**Finding a crystal with a target mean nearest-neighbour distance among crystals of space group P-6m2 that contain arsenic**

Which of 9 crystals of space group P-6m2 that contain arsenic reaches a mean nearest-neighbour distance of 2.369 Å within 0.010 Å? I address this with PBEsol calculations in VASP 6.6.1, one candidate after another.

The mean atomic mass is already known for every candidate and is listed below.

| candidate | mean atomic mass (u) |
|---|---|
| Eu2CuAgAs2 | 104.20 |
| BaAgAs | 106.71 |
| Zn3InAs2P | 70.25 |
| Zn3TlAs2P | 83.05 |
| TaMo3As4 | 96.06 |
| La2Be3As4 | 67.17 |
| Zn3GaAs2P | 63.81 |
| Cd3BiAs2P | 103.86 |
| V2SiAs2S2 | 49.13 |

I guide the selection by a trend seen in earlier results for crystals of space group P-6m2 that contain arsenic: a higher mean atomic mass mostly comes with a larger mean nearest-neighbour distance. The first candidate is Zn3GaAs2P, for which I obtain 2.445 Å. Since the value is too high, the next candidate should have a lower mean atomic mass. I take V2SiAs2S2 (49.13 u), which yields 2.377 Å. I therefore take this crystal as the one I was looking for, since its result meets the target within the tolerance. In total I made two runs.